At which pressure does the volume per atom of Ti7C3N4 (I4mm) reach 9.927 Å³? A deviation of 0.008 Å³ is allowed. The runs use LAK in VASP 6.6.1. The settings at which a calculation may be performed are restricted to 0, 1.5, 3 and 4.5 GPa.

The first run is at 0 GPa. It gives 10.028 Å³. So far the result was too high. It is known that pressure lowers the volume per atom. That pointed to 3 GPa as the next setting. The run gave 9.923 Å³. The target is 9.927 Å³, and this is within the tolerance. We stop here. The runs can be interpolated. They place the exact value of 9.927 Å³ near 2.89 GPa.